### Screening crystals of space group Pmm2 by formation energy

The aim is a crystal with a formation energy of -1.493 eV/atom, within 0.100 eV/atom, chosen from 11 crystals of space group Pmm2. Candidates are calculated one by one with PBEsol in CP2K.

I start from the volume per atom of the candidates, which is known from earlier calculations:

| candidate | volume per atom (Å³) |
|---|---|
| VWC2 | 9.7 |
| Ta2NbMoP4 | 15.2 |
| CoPdBiAs | 18.3 |
| BaSrZrTiO6 | 13.4 |
| AlGaInN3 | 12.5 |
| Sr2HfTiO6 | 12.9 |
| CuPtMo2 | 14.3 |
| AgAu3 | 16.9 |
| Ge3SnTeSe2S | 24.6 |
| TiVN2 | 9.0 |
| AlIn3Sb2P2 | 29.0 |

For crystals of space group Pmm2, I know from earlier results that the formation energy mostly rises with the volume per atom. Where I need a higher formation energy, I pick a candidate whose volume per atom is larger.

1. My first choice is VWC2, with a result of -0.207 eV/atom.
2. That is too high, so I turn to a crystal with a smaller volume per atom: TiVN2, at 9.0 Å³. It gives -1.526 eV/atom.

This is near enough to -1.493 eV/atom, and I take this crystal as the one sought.